The task is to find, among 11 crystals that contain gallium, one with an elastic constant C11 of 328.07 GPa (within 10.00 GPa). Candidates are calculated one by one using PBEsol in the unnamed code. We have the formation energy for all candidates from earlier calculations. They are listed here.

```
candidate   structure  formation energy (eV/atom)
GaInO3            R32                       -1.74
Ga6PN5           P31m                       -0.45
BaGa3Pt          I4mm                       -0.66
MnGaInTe4         I-4                       -0.19
Mg2GaAgSe4      I-42m                       -0.81
TaGaO4       I4_1/amd                       -2.41
TiGa2Ag        P4/mmm                       -0.33
V2Ga           I4/mmm                       -0.23
AlGaBi2          P3m1                        0.10
ScGa2InO6          R3                       -2.24
GaCuHg2S4         I-4                       -0.41
```

In earlier results for crystals that contain gallium, the elastic constant C11 was mostly lower where the formation energy was higher. This helps decide which candidate to try.

1. The search opens with MnGaInTe4, whose elastic constant C11 is 43.68 GPa.
2. The result is too low. We move to ScGa2InO6, whose formation energy is lower at -2.24 eV/atom, and get 328.93 GPa.

Found it after two runs. The search ends.